The task is set for WMo3Se8 (Pmm2). At which biaxial strain in the (010) plane does its band gap come to 0.811 eV, within 0.005 eV? Calculations with rev-vdW-DF2 in Quantum ESPRESSO are used to answer this. Runs are possible only at -1.5, -0.75, 0, +0.75 and +1.5 %.

The first run is made at 0 %. It gives 0.834 eV.

Too high a value is obtained. One run does not show the direction. A second run is therefore made at +1.5 %, with 0.788 eV.

The target is placed at about +0.75 % by a straight line through the last two runs. The run at +0.75 %, the nearest setting, gives 0.810 eV.

The tolerance is met, so no further runs are needed.

The table below lists each run from the text above. The order is that in which the runs were made.

| strain (%) | band gap (eV) |
|---|---|
| 0 | 0.834 |
| 1.5 | 0.788 |
| 0.75 | 0.810 |